Pressure as a control on the lattice parameter c of Rb6BiAs (P4/mmm)

Using PET-OMat-S in UPET, the pressure is varied until the lattice parameter c of Rb6BiAs (P4/mmm) lies within 0.050 Å of 8.140 Å. Only the settings 0, 1.5, 3, 4.5 and 6 GPa were available for the runs.

A first run is made at 0 GPa and gives 9.127 Å.
With the value too high, the choice of the next setting follows from the fact that pressure usually shortens the lattice parameters. It is 3 GPa, with a result of 8.393 Å.
Linear estimation from the last two runs gives about 4.0 GPa. At 4.5 GPa, the closest setting available, the result is 8.233 Å.
From a linear estimate through the last two runs, the target lies near 5.4 GPa, so the next run is at 6 GPa, the closest setting available. It gives 8.109 Å.
Here the target of 8.140 Å is met within the tolerance, after four runs in total.